# Searching crystals of three elements for a given effective hole mass

Which of 11 crystals of three elements has an effective hole mass of 0.40 mₑ, within 0.07 mₑ? The effective hole mass is calculated with LDA in VASP 6.6.1, one candidate at a time. The geometry of each crystal was taken from a previous relaxation with r2SCAN.

Earlier calculations give the band gap of each candidate, as listed in the table below.

| candidate | band gap (eV) |
|---|---|
| La2SO2 (P-3m1) | 2.838 |
| Si2GeN4 (R3m) | 2.509 |
| Mg6Se5S (P-62m) | 2.320 |
| KNaBr2 (P-3m1) | 3.808 |
| ZnCd7Se8 (P3m1) | 0.355 |
| NbAlO4 (Pbcn) | 2.682 |
| Si3SnO8 (C2/m) | 3.435 |
| GeC3O8 (C2) | 4.259 |
| ScInO3 (R-3) | 3.157 |
| ZrSi3O8 (C2/m) | 2.928 |
| Cd8Te7Se (Pmm2) | 0.330 |

For crystals of three elements, earlier results show that band gap and effective hole mass mostly rise together: a larger band gap usually means a larger effective hole mass. The choice follows from this.

Our first choice is GeC3O8, and its effective hole mass is 2.02 mₑ. Too high. A smaller band gap should help, so the next candidate is ZnCd7Se8, with a band gap of 0.355 eV. It gives 0.13 mₑ. Too low. A larger band gap should help, so the next candidate is Si2GeN4, with a band gap of 2.509 eV. It gives 0.87 mₑ. This is too high, so the next candidate should have a smaller band gap: Mg6Se5S, with 2.320 eV. It gives 0.42 mₑ. No further crystals need to be checked, since this one is within the tolerance of the target.